## Which biaxial strain in its plane gives GaInSe2 (single layer) the band gap we want?

Calculations with PBE, run in SIESTA, are used here to find the biaxial strain in its plane that brings the band gap of GaInSe2 (single layer) to 1.25 eV within 0.03 eV. The search is confined to -1.5, -0.75, 0, +0.75 and +1.5 %, as these are the only settings at which runs can be made.

Starting at +0.75 %, the calculation gives 1.37 eV. This lies above the target. A second run at −0.75 % is needed to find the direction, and it gives 1.66 eV. By a linear estimate from the last two runs, the target lies near +1.37 %. The run at +1.5 %, the nearest setting available, gives 1.23 eV. That meets the target within the tolerance, so no further runs are needed.